# The volume per atom of Al4BiSbP2 (Pmm2) as a function of strain along [010] under uniaxial stress

The aim is to find the strain along [010] under uniaxial stress that brings the volume per atom of Al4BiSbP2 (Pmm2) to 25.22 Å³ within 0.02 Å³, using MACE-MPA-0 calculations performed in MACE. The available runs are restricted to the settings -2.4, -1.2, 0, +1.2 and +2.4 %.

The initial run is made at 0 % and gives 25.44 Å³. It is known that stretching a crystal usually gives it more volume. With the present value too high, the appropriate next setting is -2.4 %, and it gives 25.22 Å³. With 25.22 Å³ at -2.4 %, the target of 25.22 Å³ is met. In total, two runs were needed.